Which of 14 films with (0001) faces has an ionisation energy of 8.44 eV, within 0.20 eV? Candidates are calculated one at a time, using PBE in Quantum ESPRESSO 7.5.

Each candidate has a band gap from earlier calculations. These are listed below.

| candidate | crystal structure | film | band gap (eV) |
|---|---|---|---|
| Li3Sb(0001) | P6_3/mmc | 16.7 Å | 0.753 |
| Na3Sb(0001) | P6_3/mmc | 14.3 Å | 0.510 |
| Rh2S3(0001) | R-3c | 7.9 Å | 0.211 |
| MgSiO3(0001) | R-3 | 4.6 Å | 3.184 |
| Y2O3(0001) | P-3m1 | 17.7 Å | 4.149 |
| Si15P2N18(0001) | – | 7 Å, P at the surface | 1.469 |
| In2O3(0001) | R-3c | 7.4 Å | 1.549 |
| Si(0001) | P6_3/mmc | 15.8 Å, H-capped | 0.671 |
| Al2O3(0001) | R-3c | 17.5 Å | 4.767 |
| ScAl2N3(0001) | P-3m1 | 12.7 Å | 2.627 |
| LaCl3(0001) | P6_3/m | 4.4 Å | 4.531 |
| SiSn(0001) | P-6m2 | 14.1 Å, H-capped | 0.208 |
| LaI3(0001) | P6_3/m | 9.2 Å | 2.146 |
| SiO2(0001) | P3_121 | 12.9 Å | 3.714 |

For films with (0001) faces, band gap and ionisation energy tend to rise together. Earlier results show a larger band gap mostly paired with a higher ionisation energy. This steers the choice.

1. The search starts with Rh2S3(0001). The result is 5.11 eV.
2. The result is too low. Next is SiO2(0001), with a larger band gap (3.714 eV). It gives 8.36 eV.

This is the crystal sought. The search ends.